Calculations with revPBE in Elk determine the strain along [0001] under uniaxial stress at which the band gap of BaTiO3 (R3m) comes to 2.45 eV, within 0.01 eV. Before these calculations, each structure was relaxed with PBEsol. The accessible settings are limited to -1.6, -0.8, 0, +0.8 and +1.6 %.

First run: -0.8 %, with 2.34 eV. Too low. One run gives no direction, so a second is made at -1.6 %: 2.28 eV. A straight line through the last two runs reaches the target at about +0.67 %. The nearest available setting, +0.8 %, gives 2.45 eV. The target 2.45 eV is met within the tolerance, which ends the search after three runs.